This search looks among 14 crystals that contain tantalum for one with a maximum zone-centre phonon frequency without LO shift of 963.4 cm⁻¹, within 20.0 cm⁻¹. Candidates are calculated one by one with PBEsol in the unnamed code. For each candidate, earlier calculations provide the mean nearest-neighbour distance. These values are given in the table.

```
candidate  structure  mean nearest-neighbour distance (Å)
CaMg14Ta       P-6m2                                3.056
Zr2Ta2CN        P3m1                                2.204
TiTaWC3         Imm2                                2.161
TaNbAl2       I4/mmm                                2.806
Ba2TaBiO6       Pmm2                                2.120
Ta2MoO8         Cmm2                                1.879
TaMoN2      P6_3/mmc                                2.184
Ta2NbCN2        P3m1                                2.210
TaNb2Re         P2/m                                2.736
TaVO4          P-4m2                                1.980
ScZrTaO6      P4_2nm                                2.012
LaTa3O9         Pnma                                1.998
Ta3VC4          Cmmm                                2.171
HfTaGe        I4/mmm                                2.733
```

Earlier results for crystals that contain tantalum show a trend. Those with a larger mean nearest-neighbour distance mostly have a lower maximum zone-centre phonon frequency without LO shift. We use this to guide the choice.

First, TiTaWC3 is calculated. The result is 673.3 cm⁻¹. This is under the target. Next is Ta2MoO8, with a smaller mean nearest-neighbour distance of 1.879 Å. The result is 952.1 cm⁻¹. The result for Ta2MoO8 is 952.1 cm⁻¹, which meets the target of 963.4 cm⁻¹. The search needed two runs.